Which of 12 crystals that contain cobalt has a density of 12.74 g/cm³, within 0.30 g/cm³? The density is calculated for one candidate at a time, with PBEsol in VASP.

The following table lists the candidates with their mean atomic mass, known beforehand.

```
candidate,mean atomic mass (u)
Ti3NbCo8 (R3m),59.00
FeCo2Ge (Heusler),61.59
Ti3VCo8Sn4 (Pm-3m),71.30
MnCoNiPt (Imma),91.91
Al2Co3Ni3 (P-6m2),50.86
TiNbCo6 (P4/mmm),61.80
Fe2CoPdB2 (Pma2),49.78
Co3Pd3Si2Ge (Pm),69.43
ZnFeCo4O8 (R3m),34.64
Ti2Al5CoCuIr (Pm),54.53
TiAl6Co6 (P6/mmm),43.34
CoIrRu (P3m1),117.41
```

Among crystals that contain cobalt, a higher mean atomic mass mostly goes with a higher density. This follows from earlier results and guides the search.

The first candidate is Fe2CoPdB2. Its density comes out at 8.80 g/cm³. The result is below the target. The next choice is MnCoNiPt, with a higher mean atomic mass of 91.91 u. It gives 12.69 g/cm³. This crystal meets the target. The search took two runs.